**Screening of crystals of four elements for a set Debye temperature**

Which of 13 crystals of four elements has a Debye temperature of 682.34 K, within 20.00 K? The Debye temperature is calculated with PET-OMat-S in UPET 0.3.1, one candidate at a time. Values of the volume per atom from earlier calculations are collected below for all candidates.

```
candidate    structure  volume per atom (Å³)
TiAl2BiO6           R3                 10.62
Mg4CdSe4S         Imm2                 26.75
HfCr2AlN4         P2/m                  9.53
CaCoNiGe2        I-4m2                 16.55
TiCo2MoSi2      Pmc2_1                 12.76
Ti2AlMoC2       P6_3mc                 12.48
Zr3Hf2NbN6        P3m1                 11.77
NaLi3Ge8N12         Cm                 11.74
Zn2AlCuSe4       I-42m                 22.88
CdPb4Te4S          R3m                 32.29
TaNbAl12W2        Pmmm                 15.59
Ga5BSb5As         Pmm2                 26.83
HfNiRuSi2        I-4m2                 14.51
```

Among crystals of four elements, a larger volume per atom has mostly gone with a lower Debye temperature in earlier results. The search uses this as a guide.

Starting with Zr3Hf2NbN6, the Debye temperature comes out as 558.92 K. Since the result is too low, HfCr2AlN4 is chosen for its smaller volume per atom (9.53 Å³). It gives 700.77 K. This is within the tolerance of the target, so this crystal is the one sought.